The target was a formation energy of -2.09 eV/atom, within 0.02 eV/atom, among 8 crystals of space group R-3m. Calculations used PBE in SIESTA, one candidate at a time.

The mean nearest-neighbour distance of each candidate was known from earlier calculations and is listed below.

```
candidate,mean nearest-neighbour distance (Å)
AlAg,2.819
CoMo3,2.672
YSc4N5,2.291
PdPt4,2.790
CoNi3Si8,2.328
CoPt,2.663
Zn6AlSb,2.642
TiNiSi4,2.383
```

The choice of candidates followed a trend seen in earlier results for crystals of space group R-3m: where the mean nearest-neighbour distance was larger, the formation energy was mostly higher as well. The first calculation, for CoNi3Si8, returned -0.39 eV/atom. Too high. A smaller mean nearest-neighbour distance was sought, and YSc4N5, at 2.291 Å, gave -2.08 eV/atom. This was the crystal sought, and the search for -2.09 eV/atom ended after two runs.